We look for a Debye temperature of 846.9 K, within 20.0 K, among 12 crystals of space group C2/m. The Debye temperature is calculated with r2SCAN in the unnamed code, one candidate at a time.

Each candidate comes with a known mean atomic mass, listed here:

| candidate | mean atomic mass (u) |
|---|---|
| HfZn3Al2Ga | 71 |
| Cs2CuAuO2 | 93 |
| MgTa2O6 | 54 |
| Ta4NbMo | 152 |
| Mg2ZnHg3O6 | 68 |
| Ca2MgHg3O6 | 67 |
| Si5Ge | 36 |
| TaWSi4 | 80 |
| Ti3GeO8 | 29 |
| TaIr5 | 190 |
| Mg2VO3 | 25 |
| Ca2Mg4TeS5 | 39 |

To choose, we use what earlier results show for crystals of space group C2/m. Those with a higher mean atomic mass mostly have a lower Debye temperature. The first candidate is HfZn3Al2Ga. Its Debye temperature comes out as 361.3 K. That is too low. So next we pick a crystal with a lower mean atomic mass: Mg2VO3, at 25 u. It gives 842.0 K. So the search ends here, after two runs. This is the crystal we wanted.